The aim was to find the share of Zn replaced by Cd at which the volume per atom of ZnS (zinc blende) reached 22.690 Å³, within 0.300 Å³. This was done with PBEsol calculations in VASP. Runs could be performed only at 0, 25, 50, 75 and 100 %.

At 0 %, the first run gave 19.227 Å³. Since the first run was at the limit of the range and gave too low a value, every remaining candidate lay on one side of it. The following run used 25 % and returned 20.534 Å³.

A linear estimate from the last two runs put the target at about 66 %, so the next run was made at the nearest available setting, 75 %. It gave 23.287 Å³. The runs at 25 % and 75 % lay on either side of the target, so 50 % was tried next. The result was 21.868 Å³. For 50 % and 75 %, two neighbouring settings, the results enclosed the target of 22.690 Å³ without either coming within the tolerance. I therefore recorded 75 % as the closest, with 23.287 Å³. Along a straight line between the two results, the target was reached at about 64 %.

The table below collects every run from this section, in the order in which they were performed.

\begin{tabular}{lr}
\hline
share replaced (\%) & volume per atom (Å³) \\
\hline
0 & 19.227 \\
25 & 20.534 \\
75 & 23.287 \\
50 & 21.868 \\
\hline
\end{tabular}